Using SevenNet 0.13.0 with SevenNet-l3i5, a series of runs for LaLuO3 (P3m1) was made to locate the strain along [0001] under uniaxial stress that gives a density of 8.06 g/cm³ to within 0.01 g/cm³. Runs are restricted to -1, 0, +1 and +2 %.

Starting at +1 %, the calculation yields 8.11 g/cm³.

Given that stretching a crystal usually lowers its density, and that the value so far is too high, the next setting is +2 %. It gives 8.06 g/cm³. Since this is within the tolerance, no further runs are needed, and the search is complete after two runs.